Calculations with PBEsol in VASP 6.6.1 show at which pressure the minimum direct gap of KLaHfTiO6 (F-43m) comes to 2.414 eV, within 0.004 eV. We can compute results at 0, 2, 4, 6 and 8 GPa, and at no other setting.

A first run at 0 GPa gives 2.361 eV. The search started from an extreme setting. That run gave a value that was too low. All remaining settings therefore lie on one side. The next choice was 4 GPa, which gave 2.406 eV.

The direction was right, the step too short. A run at 6 GPa goes further and gives 2.427 eV. No setting meets the target of 2.414 eV. It falls between the results for 4 GPa and 6 GPa, which are neighbours. Both miss the tolerance. 4 GPa comes closest, at 2.406 eV. Linear interpolation places the target near 4.8 GPa.